The goal was to find, among 11 crystals that contain aluminium, a crystal with an effective electron mass of 0.87 mₑ, give or take 0.02 mₑ. Candidates were calculated one by one with PBEsol in GPAW. Below are the candidates together with their minimum direct gap, as found in earlier calculations.

```
candidate           minimum direct gap (eV)
Al2Ga2SbAs3 (Amm2)                     0.34
MgAl2Se4 (I-42m)                       2.07
Al5GaSb3As3 (Pm)                       0.52
Al8Sb4AsP3 (R3m)                       0.35
LaAlBi2O6 (R3)                         2.79
Al2GaSbAs2 (Imm2)                      1.06
Al4GaInAs6 (C222)                      1.14
ScAlCu2O4 (C2/m)                       2.02
AlAgTe2 (I-42d)                        1.08
LaAl2BiO6 (P-3m1)                      2.46
Al7GaSb4As4 (Cm)                       0.46
```

For crystals that contain aluminium, earlier results suggested that a larger minimum direct gap usually meant a larger effective electron mass, so the search followed that lead.

The calculation for Al2GaSbAs2, the first candidate, gave 0.35 mₑ.

That was too low, so the next candidate had a larger minimum direct gap: LaAlBi2O6, with 2.79 eV. It gave 0.87 mₑ.

With that result, the search had found its crystal after two runs.